We sought which of 12 crystals of space group P4mm has a density of states near the Fermi level of 0.355 states/eV per atom, within 0.020 states/eV per atom, calculating the density of states near the Fermi level one candidate at a time with PBEsol in SIESTA. For each candidate, the table below gives the volume per atom obtained in earlier calculations.

| candidate | volume per atom (Å³) |
|---|---|
| ZnAlGe | 17.344 |
| LiLaZn4Ge4 | 18.975 |
| LiZnAl | 16.368 |
| Fe2Co3Pt3 | 12.552 |
| MnFeCoPt | 12.644 |
| TiAlCoCu | 12.651 |
| MnFeNiPd | 12.530 |
| CoSbS3 | 18.650 |
| Fe2Co3Ni3 | 10.613 |
| Cu2Ag2TeSe | 18.174 |
| InCuSn | 20.390 |
| Fe2Co3Pd3 | 12.330 |

Earlier results for crystals of space group P4mm show that those with a larger volume per atom mostly have a lower density of states near the Fermi level. This guides the choice among the candidates.

Calculated first, MnFeCoPt has a density of states near the Fermi level of 0.723 states/eV per atom. The value lies above the target, and the next candidate, ZnAlGe, has a larger volume per atom of 17.344 Å³. It yields 0.371 states/eV per atom. ZnAlGe reaches 0.371 states/eV per atom and thus meets the target, after a total of two runs.